At which pressure does the lattice parameter a of Ge2Pb5C3 (P3m1) come to 3.66 Å, within 0.01 Å? This is determined here with PBEsol calculations carried out in GPAW. For this question, the available settings are 0, 0.5, 1 and 1.5 GPa. Runs at any setting in between cannot be made.

The first calculation, at 0.5 GPa, gives 3.69 Å.

Pressure usually shortens the lattice parameters, as is known from physics. With the current value too high, this fixes the side on which the next setting lies, and 1.5 GPa was therefore run. Its result was 3.65 Å.

This is close enough to the target to end the search, which took two runs in total.

An interpolation between the calculated points suggests that the value of 3.66 Å itself corresponds to about 1.250 GPa.